Using UPET 0.3.1 with PET-OMat-S, several runs were made to find the pressure at which Sc2TiBiO6 (R32) has a lattice parameter c of 13.8450 Å, allowing a difference of 0.0200 Å. No settings other than 0, 2, 4 and 6 GPa can be used in the calculations.

Starting at 6 GPa, the calculated value is 13.6000 Å.

At this stage the value is too low. Since pressure usually shortens the lattice parameters, the search moved to 2 GPa, and the calculation there gave 13.8438 Å.

With this value inside the tolerance, the search is finished.